Which pressure gives TiWO4 (Cmmm) the wanted lattice parameter c

This search looks for the pressure at which the lattice parameter c of TiWO4 (Cmmm) comes to 2.811 Å, within 0.001 Å, using PET-OMAD-S in UPET. Only the settings 0, 2, 4, 6 and 8 GPa are available for runs.

Starting at 2 GPa, the calculation gives 2.825 Å.

The current result is too high, and pressure usually shortens the lattice parameters. The next run therefore uses 6 GPa and yields 2.811 Å.

The target of 2.811 Å is met within the tolerance, so no further run is needed.